**Search over biaxial strain in the (010) plane for a set minimum direct gap of Sr2ScNbO6 (Amm2)**

The question is which biaxial strain in the (010) plane brings the minimum direct gap of Sr2ScNbO6 (Amm2) to 3.272 eV, within 0.040 eV. Calculations with HSEsol in VASP 6.6.1 answer it. Before these calculations, each structure was relaxed with PBEsol. The set of possible settings is limited to -3, -1.5, 0, +1.5 and +3 %.

At 0 %, the first result is 2.946 eV.

This undershoots the target. A second setting, -1.5 %, tests the direction. The result is 2.691 eV.

A straight line through the last two results points to roughly +1.9 %. The next run uses +1.5 %, the nearest setting. It yields 3.101 eV.

The linear estimate from the last two runs is about +2.8 %. The closest setting on offer is +3 %. The result is 3.272 eV.

This is close enough to 3.272 eV. The search is complete.